This search aims to identify, among 12 crystals of space group P3m1, one whose band gap equals 1.1 eV within 0.2 eV. The band gap of each candidate is computed individually with HSEsol in VASP. The geometries were not optimized with the present method. They had been relaxed with PBEsol in advance. Values of mean atomic mass, already available for each candidate, are as follows.

| candidate | mean atomic mass (u) |
|---|---|
| MgCd2SeS2 | 65 |
| ScAl3In2N6 | 37 |
| Mg3Te2Se | 68 |
| AlInSbAs | 85 |
| TiSi3O8 | 22 |
| TiGe3O8 | 33 |
| MgZnO2 | 30 |
| HgPbSe2 | 141 |
| Ga2SbN | 69 |
| Al2GaAs2P | 51 |
| Ga2SbAs | 84 |
| Cd3Te2Se | 112 |

For crystals of space group P3m1, the band gap is mostly smaller where the mean atomic mass is higher, according to earlier results. This relation informs the selection.

1. The first calculation concerns TiGe3O8. Its band gap comes out at 5.1 eV.
2. This is above the target, so a crystal with a higher mean atomic mass is taken next. The choice is Cd3Te2Se, whose mean atomic mass is 112 u, and it gives 1.0 eV.

With this result inside the tolerance, the search identifies this crystal as the one sought.